### Finding the pressure that gives WSe2 (2H-MoS2 type) a target shortest interatomic distance

We want the shortest interatomic distance of WSe2 (2H-MoS2 type) to come to 2.527 Å, give or take 0.002 Å, and we look for the pressure that does this. Each run is an r2SCAN+rVV10 calculation in the unnamed plane-wave code. Keep in mind that runs are possible only at -1, 0, 3, 7, 15, 30, 50, 75 and 100 GPa.

We begin with 15 GPa, which gives 2.486 Å.

So far the result is too low. We know that pressure usually brings the atoms closer together, and this tells us which side to move to. The next setting is 7 GPa, and it gives 2.507 Å.

Drawing a straight line through the last two points, we expect the target at about -0.6 GPa. At -1 GPa, the nearest setting we can use, the result is 2.534 Å.

A linear estimate from the last two runs puts the target near 1.1 GPa. We run at 0 GPa, the closest available setting, and get 2.531 Å.

The target lies between the results at 0 GPa and 7 GPa, so we try 3 GPa, which lies between them. It gives 2.520 Å.

No available setting meets the target. The neighbouring settings 0 GPa and 3 GPa bracket 2.527 Å, yet neither result is within the tolerance. We keep 0 GPa as the closest, with 2.531 Å, and note that a straight line between the two results crosses 2.527 Å at about 1.1 GPa.